### GaP (zinc blende): the biaxial strain in the (111) plane needed for a wanted minimum direct gap

At which biaxial strain in the (111) plane does the minimum direct gap of GaP (zinc blende) reach 2.1 eV, within 0.1 eV? I answer this with GLLB-SC calculations in GPAW. The crystal structures were relaxed beforehand with PBEsol. I can run calculations only at the following settings: -1.5, 0, +1.5 and +3 %.

I start at 0 % and obtain 3.0 eV. The value is above the target. To find the direction, I run a second point at −1.5 %, which gives 3.1 eV. Since the last step went the wrong way, the next run is at +1.5 %. The result is 2.6 eV. Right direction, but too short a step. I continue to +3 % and get 2.1 eV. This meets the target within the tolerance, which ends the search after four runs.